I wanted to find the biaxial strain in the (001) plane at which the volume per atom of Sc2Ta2Al3GaSi4 (C2) reaches 16.24 Å³, within 0.04 Å³, using PET-OMat-S calculations in UPET. Only the settings -3, -2, -1 and 0 % are open to me for calculations.

I began with a run at 0 %, which gave 16.52 Å³. The last value was too high. Because stretching a crystal usually gives it more volume, I chose −1 % for the next run, and it gave 16.27 Å³. The result lies within the tolerance of the target, so no further runs are needed.